At which shear strain between [110] and [001] does the minimum direct gap of BeTe (zinc blende) come to 4.47 eV, within 0.04 eV? I settle this with DD-RSH-CAM calculations in VASP. I took the crystal structures from a previous relaxation with r2SCAN. I can run the calculations only at the following settings: 0, +2.25, +4.5 and +6.75 %.

I start at 0 %. The result is 4.72 eV. I began at the extreme setting of the range. That result was above the target, which leaves only the settings on one side. With +2.25 % I get 4.46 eV. With 4.46 eV at +2.25 %, the target of 4.47 eV is met. I needed two runs. Interpolated between the runs, the value of exactly 4.47 eV lies at about +2.16 %.